The task is to find the biaxial strain in the (001) plane at which Li4Ti2SiGeO10 (P-4m2) has a band gap of 3.45 eV, to within 0.01 eV, using calculations with PBEsol in VASP 6.6.1. Only 0, +1.2, +2.4 and +3.6 % are available as settings for the runs, and any answer must be chosen from among them.

We begin with a run at +3.6 %, which gives 3.26 eV. Run one took an extreme setting and fell short. Settings on one side are all that is left. Trying +2.4 % gives 3.36 eV. The linear estimate based on the last two runs is about +1.3 %. Since +1.2 % is the nearest setting we have, we run there and find 3.41 eV. If we draw a straight line through the two most recent results, it meets the target near +0.2 %. We therefore run at 0 %, the closest setting we can use, and get 3.46 eV. This lies within the tolerance of the target, so the search ends here.

The table below lists every run described above, in the order in which it was carried out.

```
strain (%)  band gap (eV)
3.6                  3.26
2.4                  3.36
1.2                  3.41
0                    3.46
```